# Crystals that contain zirconium: selection by elastic constant C12

Task: find which of 9 crystals that contain zirconium has an elastic constant C12 of 40.4 GPa, within 3.0 GPa. Elastic constant C12 calculated one candidate at a time with PBE in CP2K.

Known values of volume per atom from previous calculations, per candidate:

\begin{tabular}{lrr}
\hline
candidate & structure & volume per atom (Å³) \\
\hline
ZrSeO & P4/nmm & 15.27 \\
BaZrO3 & cubic perovskite & 15.34 \\
ZrSiSe & P4/nmm & 18.68 \\
MgZr3 & Cu3Au type & 22.79 \\
ZrCdN2 & R-3m & 13.27 \\
ZrHfS4 & I-4m2 & 23.54 \\
ZrTiN2 & P4/mmm & 11.09 \\
ZrPbSeO2 & P4/mmm & 19.48 \\
ScZr3 & Cu3Au type & 23.21 \\
\hline
\end{tabular}

Earlier results for crystals that contain zirconium show that a larger volume per atom mostly goes with a lower elastic constant C12. This guides the choice of candidates here.

The first candidate, ZrSeO, gives 123.9 GPa. Above target. The next candidate, ZrHfS4, has a larger volume per atom of 23.54 Å³ and returns 38.5 GPa. This crystal fits. No further candidates checked.